The task is to find the biaxial strain in the (0001) plane at which Ti3AlC2 (P6_3/mmc) has a strain normal to the plane of −0.716 %, within 0.070 %. Calculations with PBEsol, run in VASP, provide the answer. The available runs cover -1.5, -0.75, +0.75 and +1.5 % and nothing in between.

A first run at −0.75 % returns 0.360 %. The value so far is too high. Since a crystal that is stretched in a plane usually gets thinner across it, the next setting to try is +1.5 %, which gives −0.708 %. With the target reached within the tolerance, no further runs are needed. In total the search took two runs.